## Workflow record: density of Pt8Si7Ge (Pm) controlled by strain along [001] under uniaxial stress

The aim was to find the strain along [001] under uniaxial stress at which the density of Pt8Si7Ge (Pm) reached 12.74 g/cm³, within 0.01 g/cm³. Calculations with PBEsol in VASP 6.6.1 were used to answer this. The set of settings at which runs could be made was restricted to -3, -2, -1 and 0 %.

The search began at 0 %, which gave 12.61 g/cm³. The current value was too low, and stretching a crystal usually lowers its density. Accordingly, -1 % was chosen as the next setting. Its run gave 12.66 g/cm³. A straight line through the last two runs reached the target at about -2.6 %. The nearest setting available was -3 %, which gave 12.74 g/cm³. This value was accepted as within the tolerance, which ended the search.